Candidates: 14 crystals of four elements. Wanted: a minimum direct gap of 2.034 eV, allowing 0.200 eV. Each is calculated in turn with QSGW in VASP. These calculations use geometries relaxed earlier with r2SCAN.

The table gives the mean atomic mass of every candidate, already known before the search.

| candidate | structure | mean atomic mass (u) |
|---|---|---|
| Sr2TaAlO6 | Fm-3m | 48 |
| AlInSbAs | P3m1 | 85 |
| ZrAl2PbO6 | R32 | 45 |
| Sc2ZrPbO6 | R32 | 48 |
| Ca2TaAlO6 | Fm-3m | 38 |
| La2AlInO6 | R-3 | 52 |
| Ba2TaAlO6 | Fm-3m | 58 |
| AlInAsP | P3m1 | 62 |
| Zr2SiGeO8 | I-4m2 | 34 |
| AlGa2Ag3O6 | C2/m | 49 |
| LiGaSeS | I2_12_12_1 | 47 |
| La2AlGaO6 | R-3 | 47 |
| LaScAl2O6 | P-3m1 | 33 |
| Mg2TaAlO6 | Fm-3m | 35 |

In earlier results for crystals of four elements, a smaller minimum direct gap was mostly found together with a higher mean atomic mass. This steers the choice.

1. Run 1: ZrAl2PbO6, with a minimum direct gap of 5.084 eV.
2. Too high, so next a crystal with a higher mean atomic mass: AlInAsP (mean atomic mass 62 u), which gives 1.929 eV.

This is the crystal sought (target 2.034 eV). Search stopped after two runs.